The question is at which strain along [110] under uniaxial stress the minimum direct gap of LaLuAl2O6 (I-42m) reaches 3.960 eV, within 0.008 eV. Calculations with PBE in VASP 6.6.1 provide the answer. Only the settings -2, -1, 0, +1 and +2 % can be examined, as the runs are restricted to these values.

The value obtained at 0 %, the starting point, is 3.908 eV. Since the value falls short of the target and one run gives no indication of direction, the next calculation is placed at +1 %, yielding 3.939 eV. Drawing a straight line through the last two points suggests a setting of about +1.7 %. The calculation at +2 %, the nearest possible value, gives 3.961 eV. This is close enough to the target of 3.960 eV, and the search ended after three runs.

The following table gathers all of the runs described above, arranged in the order in which they were made.

\begin{tabular}{lr}
\hline
strain (\%) & minimum direct gap (eV) \\
\hline
0 & 3.908 \\
1 & 3.939 \\
2 & 3.961 \\
\hline
\end{tabular}